### The elastic constant C11 of crystals that contain oxygen and the search for a target value

The question was which of 12 crystals that contain oxygen would reach an elastic constant C11 of 232.7 GPa, to within 9.0 GPa. To answer it, the elastic constant C11 was calculated for one candidate after another with PBE, using VASP 6.6.1. For each candidate, the volume per atom was known from earlier calculations. The values were as follows.

| candidate | volume per atom (Å³) |
|---|---|
| TiGe2SnO6 (P4/mmm) | 12.56 |
| Zr8O13 (R-3) | 14.67 |
| Ba2SnO4 (I4/mmm) | 17.13 |
| LiPbBO4 (I-4) | 12.16 |
| CaLi2MgP2O8 (P-3) | 10.69 |
| SrO (rock salt) | 17.63 |
| SnCO4 (I-4) | 13.14 |
| ScAlO3 (R3c) | 10.04 |
| HfAl2CdO6 (P-3m1) | 11.50 |
| NaLiNb2O4 (P-3m1) | 10.44 |
| BaPbSO6 (F-43m) | 15.82 |
| Li2WGeO6 (R-3) | 9.83 |

For crystals that contain oxygen, earlier results had shown that a larger volume per atom mostly went with a lower elastic constant C11. The next candidate was chosen with this in mind.

For the first candidate, Li2WGeO6, the elastic constant C11 was 290.7 GPa.

Because the result was too high, the search turned to a larger volume per atom. HfAl2CdO6, with a volume per atom of 11.50 Å³, gave 230.8 GPa.

This matched the target of 232.7 GPa, and the search was stopped.